Selecting among point defects in crystals that contain silicon by maximum gap near the Fermi level

This section identifies which of 9 point defects in crystals that contain silicon reaches a maximum gap near the Fermi level of 4.8 eV to within 0.1 eV. Each candidate is calculated in turn with PBEsol in CP2K.

The distance to the site's neighbours of each candidate is known from earlier calculations and is listed below.

```
candidate  crystal structure                                           defect  mean distance to neighbours (Å)
SiGe             zinc blende                                         12.5% Ga                            2.430
Si4Ge5Sn                  Cm                       Al-doped, cell of 30 atoms                            2.479
SiGe3O8                 P2/m                                         6.25% Cl                            2.357
Si                   diamond                       Ru-doped, cell of 54 atoms                            2.317
Si5SnC6                 P3m1                                            5% Ga                            2.024
CaLi2SiO4              I-42m                       Ge-doped, cell of 32 atoms                            1.778
Si5Ge                   Imm2                                            4% As                            2.444
Si7GeC8                 P3m1                                         14.3% Ga                            2.002
Si2Sn                   F222  10% Bi, +1.6% biaxial strain in the (110) plane                            2.712
```

For point defects in crystals that contain silicon, earlier results indicate that the maximum gap near the Fermi level is mostly smaller where the distance to the site's neighbours is larger. This trend guides the search. The calculation begins with Si2Sn with 10% Bi and yields 0.2 eV. To raise the result, we select Si7GeC8 with 14.3% Ga, with a smaller distance to the site's neighbours of 2.002 Å. Its value is 0.9 eV. Being below the target, the result calls for a smaller distance to the site's neighbours. The next candidate, Ge-doped CaLi2SiO4 at 1.778 Å, gives 4.8 eV. The search is thus complete after three runs, with this crystal as the result.